Our goal is a crystal with an ionisation energy of 5.196 eV, allowing 0.100 eV either way. There are 9 films with (100) faces to choose from, and each calculation, done with PBEsol in the unnamed plane-wave code, covers one of them. Earlier calculations give the band gap for each candidate, as listed here.

\begin{tabular}{lrrr}
\hline
candidate & crystal structure & film & band gap (eV) \\
\hline
ZrGeO4(100) & C2/m & 5.6 Å & 3.494 \\
GaInAg2Se4(100) & I-4 & 12.0 Å & 0.468 \\
SiGe2Sn(100) & Pmn2\_1 & 10.3 Å, H-capped & 0.858 \\
Lu4S5O(100) & C2 & 4.9 Å & 2.086 \\
MgZnHgTe3(100) & Imm2 & 11.2 Å & 1.191 \\
LuCrO3(100) & Pnma & 11.0 Å & 0.416 \\
Zn4BeTe2Se3(100) & Imm2 & 8.1 Å & 1.738 \\
SrYCoO4(100) & I4mm & 3.7 Å & 0.214 \\
MgTaNbO6(100) & P-42\_1m & 7.1 Å & 2.796 \\
\hline
\end{tabular}

To choose the next candidate, we use a trend from earlier results for films with (100) faces: where the band gap is larger, the ionisation energy is mostly higher too.

Starting with SiGe2Sn(100), we get 4.461 eV. Since the result is too low, MgZnHgTe3(100) comes next. Its band gap of 1.191 eV is larger. The calculation gives 5.199 eV. So this crystal is the one we were looking for.